# The search for a given volume per atom among crystals that contain bromine

Which of 11 crystals that contain bromine has a volume per atom of 15.510 Å³, within a tolerance of 0.800 Å³? To answer this, the volume per atom of individual candidates is calculated in turn with PBEsol in the unnamed code. The table below gives the mean atomic mass of the candidates, known before the search begins.

| candidate | structure | mean atomic mass (u) |
|---|---|---|
| Au4BrCl3 | Imm2 | 122 |
| RbCuAgBr4 | I-4m2 | 82 |
| CsCdBr3 | P6_3/mmc | 97 |
| Na2BrF | R-3m | 36 |
| Cd2H2BrClO2 | P3m1 | 47 |
| HfBr2 | fluorite | 113 |
| RbPb2AsBr2 | P-6m2 | 122 |
| Cs3Rb3IBr2Cl3 | Cmm2 | 87 |
| Ni2AsBr | P-4m2 | 68 |
| YCdBrO2 | P2_1/m | 63 |
| MgZr2BrN3 | P4/mmm | 47 |

In selecting candidates, use is made of the observation, based on earlier results for crystals that contain bromine, that a higher mean atomic mass is mostly associated with a larger volume per atom.

The calculation for YCdBrO2, taken first, gives 20.855 Å³. Since the result exceeds the target, the next candidate is chosen with a lower mean atomic mass. This is Cd2H2BrClO2, with a mean atomic mass of 47 u, and its calculation yields 15.384 Å³. The result matches the target of 15.510 Å³ within the tolerance, so this crystal is identified as the one sought.